Finding the pressure at which HfTaNb2N4 (P2/m) reaches a chosen lattice parameter c

Using UPET with PET-OMAD-S, several runs were made to find the pressure at which HfTaNb2N4 (P2/m) has a lattice parameter c of 5.3368 Å, allowing a difference of 0.0030 Å. It should be kept in mind that runs are possible only at 0, 2.5, 5, 7.5 and 10 GPa.

The first run, at 0 GPa, gives 5.3929 Å. At this stage the value is too high. Since pressure usually shortens the lattice parameters, the search moved to 2.5 GPa, and the calculation there gave 5.3784 Å. Drawing a straight line through the last two results puts the target at about 9.7 GPa. The closest available setting is 10 GPa, and there the value is 5.3389 Å. Since this lies within the tolerance, no further runs are needed.